**TiN (rock salt): finding the pressure that gives the wanted product of resistivity and mean free path**

The question here is which pressure brings the product of resistivity and mean free path of TiN (rock salt) to 6.065 ×10⁻¹⁶ Ω m², within 0.008 ×10⁻¹⁶ Ω m². I ran revPBE in VASP 6.6.1 to find it. The available runs cover 0, 3, 6 and 12 GPa and nothing in between.

The run at 0 GPa comes out at 6.112 ×10⁻¹⁶ Ω m². My first run used a setting at one end of the available range, and the value came out too high. That left only the settings on one side. I ran 3 GPa next, and it gave 6.068 ×10⁻¹⁶ Ω m². This result meets the target within the tolerance, and two runs were enough.